## A crystal with a chosen minimum direct gap among crystals that contain selenium

Which of 10 crystals that contain selenium has a minimum direct gap of 2.029 eV, within 0.080 eV? We calculate the minimum direct gap for one candidate at a time, using PBEsol0 in VASP. The relaxation of the structures was done beforehand, with LDA. The mean atomic mass of each candidate is already known. It is listed below.

| candidate | structure | mean atomic mass (u) |
|---|---|---|
| Cd2TeSe | R3m | 107.85 |
| Ge4Te2SeS | C2/m | 82.09 |
| Pb4Te3Se | R-3m | 161.32 |
| ZnCu2SiSe4 | I-42m | 67.06 |
| Cd2TeSe | P-4m2 | 107.85 |
| ZnHgSe2 | R3m | 105.98 |
| K2Se | antifluorite | 52.39 |
| Zn5CdSe6 | P3m1 | 76.09 |
| Y2CdSe4 | spinel | 86.59 |
| Sn4Te3Se | R-3m | 117.08 |

I used a trend from earlier results for crystals that contain selenium. In these, a higher mean atomic mass mostly comes with a smaller minimum direct gap.

1. The first candidate is Zn5CdSe6. Its minimum direct gap comes out as 2.751 eV.
2. That value is too high. We move to a higher mean atomic mass and take ZnHgSe2, whose mean atomic mass is 105.98 u. The result is 1.411 eV.
3. Fitting a straight line to the last two results, we expect the target at a mean atomic mass of about 92.19 u. The best match left is Y2CdSe4, with 86.59 u. This gives 2.065 eV.

This is within the tolerance of the target. So this is the crystal we were looking for.